## BaSrPt2O6 (P-6m2): solving for the pressure that yields a given mean nearest-neighbour distance

At what pressure does BaSrPt2O6 (P-6m2) reach a mean nearest-neighbour distance of 2.165 Å, to within 0.001 Å? To find out, we run PBEsol calculations in VASP at several settings. You can choose from 0, 2.5, 5 and 7.5 GPa. Other settings cannot be run.

Running at 7.5 GPa first, we obtain 2.149 Å. We know that pressure usually brings the atoms closer together. With the current value too low, the workflow steps to 5 GPa and obtains 2.156 Å.

From the last two runs, a linear estimate lands at about 1.8 GPa. The closest setting we have is 2.5 GPa. There the value is 2.165 Å. This meets the target within the tolerance. The search took three runs in total.